Reaching a target surface energy in AlSb (I-4m2) by adjusting the thickness of a film with (100) faces

The question is at which thickness of a film with (100) faces the surface energy of AlSb (I-4m2) reaches 0.502 J/m², within 0.008 J/m². Calculations with PET-OMAD-S in UPET 0.3.1 are used to answer it. Calculations are available only at 5.4, 10.9, 16.3 and 21.7 Å.

At 21.7 Å, the first calculation gives 0.538 J/m². The first run used an extreme setting, and its value was too high. Only settings on one side therefore remain. The next run uses 16.3 Å. It gives 0.531 J/m². The right direction is now known, but more is needed. The next run at 10.9 Å gives 0.503 J/m². This meets the target of 0.502 J/m² within the tolerance. Three runs were needed in total.